The question now is at which biaxial strain in the (001) plane the in-plane stress of InS (C2/m) reaches -0.61 GPa, to within 0.07 GPa. I answer it with r2SCAN+rVV10 calculations in the unnamed plane-wave code. Keep in mind that the only settings I am able to compute are -1, -0.5, +0.5 and +1 %.

I begin at -0.5 %, which gives -0.39 GPa. The value so far is too high. Since more stretching needs more tensile stress, I move to -1 %, which gives -0.75 GPa. No available setting works here. The target of -0.61 GPa falls between the results of the neighbours -1 % and -0.5 %, and neither is within the tolerance. The closest is -1 % at -0.75 GPa. Interpolating linearly, I would expect the target at roughly -0.81 %.